**Finding the strain along [0001] under uniaxial stress that gives TiSiC2 (P6_3mc) a target minimum direct gap**

At which strain along [0001] under uniaxial stress does the minimum direct gap of TiSiC2 (P6_3mc) reach 2.674 eV, within 0.009 eV? We answer this with PBE0 calculations in VASP 6.6.1. Keep in mind that the structures were not relaxed with the same method: the relaxation was done with PBE. The available settings are -3, -1.5, 0, +1.5 and +3 %, and no others can be used for a run.

The first run, at 0 %, gives 2.759 eV.

That is too high, and from a single run we cannot tell which way to go. A second run at -1.5 % gives 2.812 eV.

A linear estimate from the last two runs puts the target near +2.4 %. We run at +3 %, the closest available setting, and get 2.674 eV.

That is within the tolerance, and the search ends here.